The aim is to find the biaxial strain in the (001) plane at which TaNbN2 (Pmm2) attains a mean nearest-neighbour distance of 2.219 Å (tolerance 0.001 Å). Calculations with PBEsol in VASP are used to answer this. Results can be obtained at 0, +1, +2 and +3 %. Intermediate or additional settings are not available.

At +2 %, the initial calculation yields 2.224 Å.

At this stage the result is too high. It is known that stretching a crystal usually moves its atoms apart. The search therefore moves to +1 %, where the value is 2.219 Å. With this result inside the tolerance, the search stops.